Which of these 9 crystals that contain hafnium has a longitudinal speed of sound of 6.71 km/s, within 0.09 km/s? The longitudinal speed of sound is calculated with HSE06 in the unnamed plane-wave code, one candidate at a time. The table below lists the volume per atom of each candidate, as found in earlier calculations.

| candidate | structure | volume per atom (Å³) |
|---|---|---|
| HfTiO4 | I4_1md | 11.4 |
| HfTa3C4 | Pmmm | 11.3 |
| MgHfN2 | P3m1 | 12.4 |
| Hf3TiO8 | Immm | 12.0 |
| MgHfF6 | R-3 | 15.9 |
| HfNb3CN3 | Pm-3m | 10.9 |
| HfMnIrGe | F-43m | 14.6 |
| HfZn3Al3 | R-3m | 18.3 |
| HfV3Co4 | Im-3m | 13.4 |

Earlier results for crystals that contain hafnium show that those with a larger volume per atom mostly have a lower longitudinal speed of sound. This helps decide which candidate to try next. Starting with HfNb3CN3, we get 7.54 km/s. Since that is too high, we pick HfV3Co4, whose volume per atom is larger at 13.4 Å³. Its result is 5.77 km/s. A straight line through the last two results puts the target at a volume per atom of about 12.1 Å³. Of the crystals left, Hf3TiO8 comes nearest (12.0 Å³) and gives 6.77 km/s. This is the crystal the search was after, found after three runs.